Our question is at what share of Zn replaced by Cd the Young's modulus of ZnO (zinc blende) reaches 51 GPa, allowing a tolerance of 2 GPa. To answer it, we run calculations with SevenNet-0 in SevenNet. Only 0, 25, 50, 75 and 100 % are available as settings for the runs, and any answer must be chosen from among them.

Our first calculation, at 75 %, yields 65 GPa. The value is above the target. Since one run does not show the direction, we try 100 % next and get 51 GPa. This is close enough to 51 GPa to count as a match, so no further runs are needed. In total we made two runs.